The question is which shear strain between [1-100] and [0001] brings the minimum direct gap of LaYAl2O6 (R32) to 4.160 eV, within 0.040 eV. Runs with PBE in CP2K are used to find it. The search is restricted to 0, +1.8, +3.6 and +5.4 %, since runs are possible at these settings alone.

Starting at 0 %, the calculation returns 4.692 eV. The first run was made at an extreme setting. Its result was too high. This left only the settings on one side as candidates. The next choice was +1.8 %, which gave 4.136 eV. This result lies within the tolerance, so the search ends here.